## Looking through crystals that contain indium for a set value of band gap

Which of these 9 crystals that contain indium comes to a band gap of 0.27 eV within 0.03 eV? Candidates are taken one at a time, with N12 calculations in VASP. Values of mean nearest-neighbour distance already calculated for the candidates:

```
candidate	mean nearest-neighbour distance (Å)
Ga2In2AsP3 (Pmm2)	2.4223
Mg2InAgSe4 (I-42m)	2.5732
LiIn3P2Te2 (P-4m2)	2.6107
AlGaInAs3 (P3m1)	2.4684
InNi2Cu (I4/mmm)	2.5884
KIn3P2Te2 (P-4m2)	2.7119
NaIn3P2Te2 (P-4m2)	2.6686
In2Ir (I4/mcm)	2.7774
In2Rh (I4/mcm)	2.7593
```

The choice is steered by earlier results for crystals that contain indium, in which mean nearest-neighbour distance and band gap mostly move in opposite directions, a larger mean nearest-neighbour distance going with a smaller band gap.

First up is LiIn3P2Te2, which gives 0.85 eV.

Since that is too high, In2Rh is run next for its larger mean nearest-neighbour distance (2.7593 Å). It gives 0.00 eV.

The last two results, joined by a straight line, point to a mean nearest-neighbour distance of about 2.7121 Å. Running KIn3P2Te2 (2.7119 Å), the nearest remaining, gives 0.28 eV.

This crystal is the one sought, and the search ends.